To locate the biaxial strain in the (111) plane giving a band gap of 2.26 eV (within 0.01 eV) for Ba2HfTiO6 (Fm-3m), a series of PBE calculations was run in CP2K 2026.2. All crystal structures had been relaxed with PBEsol before these calculations. The grid of settings comprised 0, +0.5, +1 and +1.5 % only.

Starting at 0 %, we obtained 2.42 eV. Since the result from the extreme setting used first was too high, all remaining candidates lay on one side of it. The run with +1 % followed and yielded 2.32 eV. The straight line through the previous two runs crossed the target at about +1.60 %. At +1.5 %, the setting nearest to this, the value was 2.26 eV. This agreed with the target of 2.26 eV within the tolerance, and no more runs were needed after three runs.